Screening crystals that contain magnesium for a target volume per atom

The target is a volume per atom of 12.20 Å³, within 0.40 Å³, among 8 crystals that contain magnesium. The volume per atom is obtained for one candidate at a time from PBEsol calculations in VASP 6.6.1. For all candidates, the mean atomic mass is available beforehand. The values are as follows.

\begin{tabular}{lrr}
\hline
candidate & structure & mean atomic mass (u) \\
\hline
MgPtSb & half-Heusler & 114 \\
Mg2AgAu & P4/mmm & 88 \\
Mg3Zn5O8 & Pm & 33 \\
BaMg2Bi2 & P-3m1 & 121 \\
LuMgAlO4 & I4mm & 41 \\
MgZnS2 & P3m1 & 38 \\
MgZnFe2F10 & C2 & 28 \\
MgZn4Hg3S8 & Pm & 72 \\
\hline
\end{tabular}

The choice is guided by earlier results for crystals that contain magnesium, in which those with a higher mean atomic mass mostly also have a larger volume per atom.

A first calculation for MgZnS2 yields 20.87 Å³. Since the value is too high, a candidate with a lower mean atomic mass follows, namely MgZnFe2F10 with 28 u. The calculation gives 12.40 Å³. Having reached the target after two runs, the search ends with this crystal.